## Searching crystals that contain cadmium for a target formation energy

The task: find one of 14 crystals that contain cadmium whose formation energy is −1.21 eV/atom, within 0.04 eV/atom. We calculate candidates one by one with MACE-MPA-0 in MACE.

Earlier calculations give the volume per atom of each candidate. The table lists them.

```
candidate            volume per atom (Å³)
Li3Cd (Cu3Au type)                   18.4
CdO (P6_3mc)                         17.1
ZnCdCu8O10 (R-3m)                    10.0
ZnCdHgTe3 (Imm2)                     34.4
Mg2ZnCd3Te2Se4 (Cm)                  30.1
MgAlGa3CdO8 (R3m)                    11.1
Cd3SnSe2S2 (P3m1)                    29.8
ZnCd3O4 (P-43m)                      15.7
Cd7Se2S5 (R3m)                       27.4
CsYCdN2 (P222)                       26.2
In2CdSe4 (Ama2)                      30.6
ZnCdSn2O4 (Pm)                       16.4
Be2Cd2TeS3 (P3m1)                    21.6
Cd3HgTe4 (P-43m)                     36.9
```

The choice follows a trend from earlier results for crystals that contain cadmium: a larger volume per atom mostly comes with a higher formation energy. We start with Cd3HgTe4. The result is −0.42 eV/atom. Too high. CsYCdN2 has a smaller volume per atom, 26.2 Å³. Its result is −0.23 eV/atom. Here the guide does not hold. CsYCdN2 moves away from the target, so the volume per atom is not the whole story. We go on. We need a lower value, so we move to a smaller volume per atom. MgAlGa3CdO8 has 11.1 Å³ and gives −2.23 eV/atom. Fit a straight line to the last two results. The target sits at a volume per atom of about 18.8 Å³. Li3Cd, with 18.4 Å³, is the best match left and yields −0.17 eV/atom. A straight line through the last two results puts the target at a volume per atom of about 14.7 Å³. ZnCd3O4 comes nearest among those left, with 15.7 Å³. It gives −1.23 eV/atom. That matches the target of −1.21 eV/atom, and we stop here after five runs.